Which biaxial strain in the (110) plane brings the strain normal to the plane of Ti5C2N3 (I4/mmm) to 0.86 %, within 0.08 %, was established by successive GFN1-xTB calculations with tblite. Only the settings -1, -0.5, +0.5 and +1 % can be examined, as the runs are restricted to these values.

A first run at +1 % produces -0.80 %. Because a crystal that is stretched in a plane usually gets thinner across it, a result that is too low points to the side of the range where -0.5 % lies, and the run at that setting gave 0.40 %. A linear estimate based on the two most recent runs places the target near -1.07 %, so the next calculation is made at -1 %, the closest available setting. It yields 0.82 %. This is close enough to the target of 0.86 %, and the search ended after three runs.

All runs mentioned in the preceding account are summarized below in their original order.

| strain (%) | normal strain (%) |
|---|---|
| 1 | -0.80 |
| -0.5 | 0.40 |
| -1 | 0.82 |